Which pressure brings the density of AlNi (CsCl type) to its target value

At what pressure does the density of AlNi (CsCl type) come to 6.15 g/cm³, within 0.01 g/cm³? To answer this, we ran calculations with r2SCAN in VASP at a sequence of settings. Only the settings 0, 2.5, 5 and 7.5 GPa were available for runs, and no values between them have been computed.

A first run at 0 GPa yielded 6.07 g/cm³.

The value obtained so far was too low, and since pressure raises the density, the search moved to 5 GPa, which gave 6.23 g/cm³.

A linear estimate from the latest two points places the target at roughly 2.5 GPa, and the run at the nearest setting, 2.5 GPa, returned 6.15 g/cm³.

That is close enough to the target of 6.15 g/cm³, and no further runs were needed.